Searching crystals of space group P1 that contain phosphorus for a target Young's modulus

We search 14 crystals of space group P1 that contain phosphorus for a Young's modulus of 68.8 GPa, allowing 3.0 GPa. One candidate at a time is calculated with PBEsol in the unnamed code.

Previous calculations supply the volume per atom for all candidates. They are collected in the following table.

```
candidate       volume per atom (Å³)
ZnCdSn2As2P2                   24.98
Al2Ga4As3P3                    21.44
AlGa3InBP6                     19.20
B3PC6N2                         6.60
Al3Ga3As4P2                    21.90
AlGaIn4As4P2                   25.29
Al3Sb5As4P4                    24.33
AlGa10InAs2P10                 21.12
GaIn5As2P4                     25.30
Cd2SiGeAs3P                    23.55
Cd2SiGeAsP3                    22.16
Mg2GeSnAs3P                    25.34
Mg2GeSnAsP3                    24.00
Ga4In2As3P3                    23.00
```

The choice of candidate rests on a trend from earlier results for crystals of space group P1 that contain phosphorus. Those with a larger volume per atom mostly show a lower Young's modulus. The first candidate is AlGa3InBP6, with a Young's modulus of 135.0 GPa. The result is too high. With a larger volume per atom of 21.44 Å³, Al2Ga4As3P3 is next and gives 115.0 GPa. The value exceeds the target. A crystal with a larger volume per atom is next, Cd2SiGeAsP3 with 22.16 Å³, and it gives 93.7 GPa. This is too high, so the next candidate has a larger volume per atom: Ga4In2As3P3, at 23.00 Å³. It gives 101.6 GPa. The step to Ga4In2As3P3 went the wrong way, contrary to the rule of thumb. The volume per atom is only part of the picture. Since the result is too high, the next candidate should have a larger volume per atom. Mg2GeSnAsP3, at 24.00 Å³, gives 69.9 GPa. This crystal is the one sought, and the search ends.